We have 12 crystals that contain fluorine. We want one with a static permittivity of 18.48, give or take 0.50. Each candidate is calculated in turn, using PBEsol in the unnamed code. Each candidate's band gap is known from earlier calculations. The table lists them.

| candidate | structure | band gap (eV) |
|---|---|---|
| RbBe2BO3F2 | R32 | 6.0 |
| NbGaF6 | R-3 | 3.2 |
| La2HSe2F | P-6m2 | 1.6 |
| CdF2 | fluorite | 2.9 |
| ZrIn2F6 | C2/m | 2.7 |
| MgF2 | P4_2/mnm | 6.9 |
| Ca2ClF3 | R3m | 6.0 |
| SrCa2F6 | P-3m1 | 7.0 |
| AgBF4 | Cmcm | 3.0 |
| La2YH6F3 | R-3m | 2.1 |
| KTiTlF6 | P3m1 | 3.8 |
| CaTiF6 | Fm-3m | 4.9 |

For crystals that contain fluorine, past results show a trend. When the band gap is larger, the static permittivity is mostly lower. We let this guide the search.

The first candidate is SrCa2F6. Its static permittivity comes out at 8.19.

With the result below the target, the search moved to KTiTlF6, whose band gap is smaller at 3.8 eV, and obtained 18.43.

That is our crystal. In total we made two runs.